**Screening crystals that contain bismuth for a specified minimum direct gap**

Out of 14 crystals that contain bismuth, I looked for one with a minimum direct gap of 0.38 eV, within 0.05 eV. Each candidate was calculated in turn using HSEsol in VASP. All structures had first been relaxed with PBE+D3(BJ), and these relaxed structures were then used for the calculations. Below is a table of the candidates with their mean atomic mass, which is already known.

```
candidate           mean atomic mass (u)
Bi3SbTe4Se2 (Cm)                     142
Bi2Se3 (R-3m)                        131
Bi2S2O (P4/nmm)                      100
Bi3SbTe6 (Cm)                        151
BiTeCl (P6_3mc)                      124
NaBiAsBr (R3m)                        97
BiSb3Te2Se4 (Pm)                     115
CuBiSbCl (P3m1)                      107
BiSbTe3 (P2_1/m)                     143
BiSbSe2I2 (P2_1/m)                   124
BiSb3Te6 (Pm)                        134
Bi3SbS6 (R3m)                         94
Bi2Te2Se (R-3m)                      150
BiSbTe3 (Cm)                         143
```

Earlier results for crystals that contain bismuth show that those with a higher mean atomic mass mostly have a smaller minimum direct gap, and this was used to guide the choice of candidates.

1. First, Bi3SbS6 was calculated, and the result is 0.84 eV.
2. As this is too high, a crystal with a higher mean atomic mass was needed, and BiSb3Te2Se4, at 115 u, gives 0.52 eV.
3. Since the result is too high, I moved to BiTeCl, whose mean atomic mass is higher at 124 u, and this gives 1.67 eV.
4. BiTeCl gives a result further from the target, which goes against the rule of thumb and shows that the mean atomic mass is not all that counts. The search continues below. Since the result is too high, I moved to Bi3SbTe6, whose mean atomic mass is higher at 151 u, and this gives 0.39 eV.

This is close enough to 0.38 eV to meet the tolerance, so this crystal is the one that was wanted.